I wanted one of 15 crystals that contain sodium with a mean nearest-neighbour distance of 2.043 Å, within 0.030 Å. The candidates were calculated one by one with MACE-MPA-0 in MACE 0.3.16.

The mean atomic mass is already known for every candidate:

| candidate | structure | mean atomic mass (u) |
|---|---|---|
| NaGe2N3 | Cmc2_1 | 35.0 |
| Na2HCl | R-3m | 20.6 |
| NaLiMn2O4 | P2/m | 25.5 |
| Na3PH6O7 | R3 | 12.8 |
| CsNaCd8P6 | Pmmm | 77.6 |
| Na3TaS4 | P-43m | 47.3 |
| KNaLa2Sn4O12 | I4/mmm | 50.3 |
| NaZr2BiO6 | P4mm | 51.0 |
| NaP2HO6 | R32 | 18.2 |
| Na2ZnSiO4 | C222_1 | 25.4 |
| NaFe2O3 | P-3m1 | 30.4 |
| Na3Zr3In2C2 | P-4m2 | 59.6 |
| NaCaNbBiO6 | F-43m | 46.1 |
| NaLiTa2S6 | R3 | 58.4 |
| NaSr2LaTi4O12 | P-42m | 36.0 |

The earlier results for crystals that contain sodium point to a trend: a higher mean atomic mass mostly goes along with a larger mean nearest-neighbour distance. That's what guides the choice here.

1. Starting with NaZr2BiO6, the calculated mean nearest-neighbour distance is 2.125 Å.
2. Since the result is above the target, I picked a crystal with a lower mean atomic mass, Na3TaS4 with 47.3 u, and got 2.488 Å.
3. Na3TaS4 went in the opposite direction to what the mean atomic mass suggested, so the mean atomic mass is only a rough guide. Since the result is above the target, I picked a crystal with a lower mean atomic mass, Na2ZnSiO4 with 25.4 u, and got 1.858 Å.
4. From the last two results, a linear estimate gives a mean atomic mass of about 31.8 u. Of the remaining crystals, NaFe2O3 is nearest with 30.4 u. Its result is 2.153 Å.
5. Going by a straight line through the last two results, the target sits at roughly 28.5 u in mean atomic mass. Next is NaLiMn2O4 (25.5 u), the closest match left, at 2.049 Å.

It's within the tolerance, so this is the one. Total: five runs.